NiRuGe2 (P2_1): adjusting pressure to reach a given volume per atom

Target: a volume per atom of 13.47 Å³ for NiRuGe2 (P2_1), to within 0.04 Å³, by varying the pressure. Calculations were done with PBE in the unnamed plane-wave code. Calculations can only be run at the following settings: 0, 4, 8 and 12 GPa.

We started at 0 GPa, which gives 13.81 Å³.

The value so far is too high. Since pressure lowers the volume per atom, the next run uses 8 GPa, which gives 13.20 Å³.

Drawing a straight line through the last two results suggests about 4.5 GPa. The nearest setting we can use is 4 GPa, giving 13.48 Å³.

Close enough to 13.47 Å³, so the search is complete.

The runs described above are listed below in the order in which they were carried out.

| pressure (GPa) | volume per atom (Å³) |
|---|---|
| 0 | 13.81 |
| 8 | 13.20 |
| 4 | 13.48 |